Using HSE06@PBE in GPAW 26.7.0, the ionisation energy is calculated for candidates from a set of 13 films that contain arsenic, one after another, until one reaches 5.389 eV within 0.040 eV. All structures had first been relaxed using r2SCAN, and these calculations start from the relaxed geometries.

For each candidate, the band gap has already been calculated. These values are given in the table that follows.

```
candidate	crystal structure	film	band gap (eV)
ZnSiAsP(010)	Cc	11.6 Å	1.442
AlGaAsP(11-20)	P3m1	3.9 Å	2.701
YAsO4(110)	I4_1/amd	10.0 Å	5.542
In3AsP2(010)	Imm2	12.6 Å	1.348
Al5SbAs3P(010)	Cm	4.1 Å	2.619
Ga2AsP(11-20)	R3m	9.8 Å	1.496
MgSnAs2(110)	I-42d	8.6 Å	1.487
Ga5As3P2(100)	Imm2	3.9 Å	2.400
AlInAs2(11-20)	R3m	6.3 Å	1.062
AlIn2As3(100)	I-4m2	6.3 Å	0.934
Al2Ga2AsP3(010)	Cm	5.9 Å	1.157
Al2GaSb2As(100)	Imm2	10.7 Å	1.297
Cs4CdAsP(11-20)	R3m	9.3 Å	0.867
```

Earlier results for films that contain arsenic indicate that the band gap and the ionisation energy mostly rise together. Candidates with a larger band gap are therefore expected to have a higher ionisation energy.

The search begins with Ga5As3P2(100), and the calculation gives 5.802 eV. This is too high, so the next candidate should have a smaller band gap: Ga2AsP(11-20), with 1.496 eV. It gives 5.484 eV. A straight line fitted to the previous two results reaches the target at a band gap of about 1.226 eV. Of those not yet calculated, Al2Ga2AsP3(010) (1.157 eV) comes nearest and yields 5.918 eV. The result for Al2Ga2AsP3(010) moved away from the target, against the rule of thumb, so the band gap is not the only factor that matters. The search continues. Because the last result is too high, the search moves to a crystal with a smaller band gap, namely Cs4CdAsP(11-20) (0.867 eV). The result is 2.793 eV. From the last two results, a linear estimate puts the target at a band gap of about 1.108 eV. The best match among the remaining candidates is AlInAs2(11-20), with 1.062 eV. It gives 5.530 eV. The value exceeds the target. The next choice is AlIn2As3(100), which has a smaller band gap of 0.934 eV, and the calculation gives 5.359 eV. Since this result is within the tolerance of the target value, the search among the candidates is complete.